Which of 11 crystals that contain antimony has an effective hole mass of 3.1 mₑ, within 0.1 mₑ? Calculations with r2SCAN+rVV10 in VASP 6.6.1, one candidate at a time, can find out. For every candidate, the band gap is known from previous calculations:

```
candidate              band gap (eV)
TaFeSb (half-Heusler)           1.09
CsKAgSbCl6 (F-43m)              1.51
Li2VSbO6 (R-3)                  2.00
GeSb2Te3Se (Pm)                 0.33
Bi4Sb2Te8S (C2/m)               0.41
Rb2Al2Sb2O7 (P-3m1)             3.85
GeBi3SbS7 (P3m1)                0.81
GeSb2Te3S (R3m)                 0.36
ScSbTeSe2 (R3m)                 0.89
GeBiSbTe4 (C2/m)                0.53
GeBi2Sb2Te7 (P3m1)              0.56
```

For crystals that contain antimony, earlier calculations suggest that the effective hole mass is mostly larger when the band gap is larger. The choice of candidates follows that trend. A calculation for GeBi3SbS7 opens the search and yields 0.6 mₑ. Since the value is below the target, Rb2Al2Sb2O7 follows, its band gap of 3.85 eV being larger. It returns 3.9 mₑ. Since the value is above the target, Li2VSbO6 follows, its band gap of 2.00 eV being smaller. It returns 1.8 mₑ. In the end, no crystal turned up. Between 2.00 eV and 3.85 eV is where the band gap of the sought crystal ought to fall, according to both the rule behind the search and the values obtained so far, but every candidate not yet tried lies outside that band. The best near miss was Rb2Al2Sb2O7, at 3.9 mₑ.